Matching a target volume per atom within a set of crystals that contain selenium

The task is to pick out, from 12 crystals that contain selenium, one that has a volume per atom of 26.3 Å³ within 0.6 Å³. We calculate the volume per atom for a single candidate at a time with PBE, run in VASP. To guide the search, we use the mean atomic mass, which is already known for every candidate and is listed in the following table.

```
candidate      structure  mean atomic mass (u)
Ta3NbSe10           Pmm2                 101.8
Sb4TeSeO4           C2/m                  75.8
Bi2Sb2Te3Se3          Pm                 128.1
Li5TaSe5            C2/m                  55.5
NbCu3SeS3            R3m                  57.3
TiTlPSe5            C2/m                  84.8
Mn2SeS              R-3m                  55.2
MgAg2SnSe4          C2/m                  84.3
Sc2BiSbTe4Se2         Pm                 108.9
Cd3SeC              Pmmm                  85.6
GeBi2Te3Se          Imm2                 136.1
Li2PdSe2            Immm                  55.6
```

Earlier work on crystals that contain selenium shows a trend that helps here, since a higher mean atomic mass tends to come with a larger volume per atom. Following this trend, we can pick the next candidate more sensibly. To get started, we calculate NbCu3SeS3 and obtain 21.8 Å³. To bring the value up toward the target, we pick a crystal with a higher mean atomic mass, namely Sb4TeSeO4 with 75.8 u. It yields 18.8 Å³. Contrary to the rule, Sb4TeSeO4 takes us further from the target. Clearly the mean atomic mass alone does not decide the outcome, so we carry on. Since the result is too low, the next candidate should have a higher mean atomic mass. Sc2BiSbTe4Se2, at 108.9 u, gives 32.5 Å³. From a linear estimate based on the last two results, the target lies at a mean atomic mass of about 93.9 u. Among those left, Ta3NbSe10 is nearest (101.8 u) and gives 26.6 Å³. That is close enough to 26.3 Å³, which makes this crystal the one we wanted. We needed four runs to find it.